### The volume per atom of ZnCd3SeS3 (R3m) as the biaxial strain in the (10-10) plane is varied

Using VASP 6.6.1 and PBEsol, we look for the biaxial strain in the (10-10) plane at which the calculated volume per atom of ZnCd3SeS3 (R3m) equals 24.35 Å³, allowing a deviation of 0.04 Å³. You are limited to the settings 0, +0.8, +1.6 and +2.4 %, and no runs can be made at values in between.

The first calculation, at 0 %, yields 24.10 Å³.

Our current result is too low, and we know that stretching a crystal usually gives it more volume. This tells us which side of the range to search, and the next run, with +0.8 %, gives 24.28 Å³.

That moved us towards the target without reaching it, so the next run is further on, at +1.6 %. It gives 24.46 Å³.

The search ends without a match. The neighbouring settings +0.8 % and +1.6 % give results on either side of the target of 24.35 Å³, but neither falls within the tolerance. The closer of the two is +0.8 %, with 24.28 Å³, and a straight line between the two results would reach the target at about +1.11 %.